The task: find the biaxial strain in the (001) plane at which HfSi5N8 (I-4) has a density of 4.834 g/cm³, give or take 0.005 g/cm³. Calculations with r2SCAN, run in VASP 6.6.1, will answer it. In this tutorial, the only settings we can run are 0, +1, +2 and +3 %.

At +3 %, the first run comes out at 4.808 g/cm³.

So far the value is too low. Since stretching a crystal usually lowers its density, the next setting should lie on the side this points to, so we try +1 %. It gives 4.867 g/cm³.

Using a straight line through the two latest results, the estimate is about +2.1 %. The closest setting we can use is +2 %, and it yields 4.837 g/cm³.

Here the result matches the target of 4.834 g/cm³ within the tolerance, and the search ends.

For reference, here are all the runs from this walkthrough, listed in the order they were carried out.

| strain (%) | density (g/cm³) |
|---|---|
| 3 | 4.808 |
| 1 | 4.867 |
| 2 | 4.837 |